### Search for a target formation energy among crystals of space group P1

Question: which of the 9 crystals of space group P1 has a formation energy of -0.367 eV/atom, within 0.090 eV/atom? I calculate the formation energy with PBEsol in the unnamed plane-wave code, one candidate at a time.

From earlier calculations I already have the volume per atom of each candidate:

```
candidate       volume per atom (Å³)
ScAlGa4In2S12                  20.29
ScAlGa4In2O12                  11.20
AlGaIn4As4P2                   25.29
Si6GeSn2C3                     17.27
ScAlGa4In2Se12                 23.52
Ga3In2AsN4                     14.74
GaFe2AgTe4                     27.51
Li8Se3SO16                     12.72
TaV3O10                        10.69
```

For crystals of space group P1, earlier results suggest that the formation energy is mostly higher where the volume per atom is larger. I pick candidates on that basis.

1. For GaFe2AgTe4, the first candidate, the formation energy is 0.106 eV/atom.
2. Since the value is too high, I pick AlGaIn4As4P2, whose volume per atom is smaller at 25.29 Å³. Result: -0.262 eV/atom.
3. A straight line through the last two results puts the target at a volume per atom of about 24.66 Å³. Of the candidates left, ScAlGa4In2Se12 is nearest (23.52 Å³), and it gives -0.629 eV/atom.

No match found. I made three runs in total. The data so far and the search rule suggest the crystal should have a volume per atom from 23.52 Å³ to 25.29 Å³, but every candidate left untried falls outside that range. The closest was AlGaIn4As4P2 (-0.262 eV/atom).